This search examines 12 crystals of two elements for a maximum zone-centre phonon frequency without LO shift of 58 cm⁻¹, with a tolerance of 10 cm⁻¹. Each candidate is calculated individually with r2SCAN+rVV10, using the unnamed code.

For each candidate, the mean nearest-neighbour distance is available from earlier calculations. The values are as follows.

| candidate | mean nearest-neighbour distance (Å) |
|---|---|
| CoI2 (CdI2 type) | 2.7853 |
| CaCl2 (fluorite) | 2.8853 |
| MoSe2 (P-6m2) | 2.5272 |
| PdBi2 (I4/mmm) | 2.9586 |
| SiC (zinc blende) | 1.8846 |
| Sc2Se3 (Pnma) | 2.7432 |
| VTe2 (P6_3/mmc) | 2.7087 |
| InSe (R3m) | 2.6439 |
| WTe2 (P6_3/mmc) | 2.7226 |
| AlRh (CsCl type) | 2.5729 |
| PbS (rock salt) | 2.9707 |
| SiTe2 (CdI2 type) | 2.7128 |

In earlier results for crystals of two elements, the crystals with a larger mean nearest-neighbour distance mostly have a lower maximum zone-centre phonon frequency without LO shift. The search makes use of this.

1. CaCl2 is calculated first. Its maximum zone-centre phonon frequency without LO shift is 204 cm⁻¹.
2. As the result exceeds the target, the next candidate should have a larger mean nearest-neighbour distance. PbS, at 2.9707 Å, is chosen and yields 62 cm⁻¹.

It is thus the crystal that was sought, and the search ends here.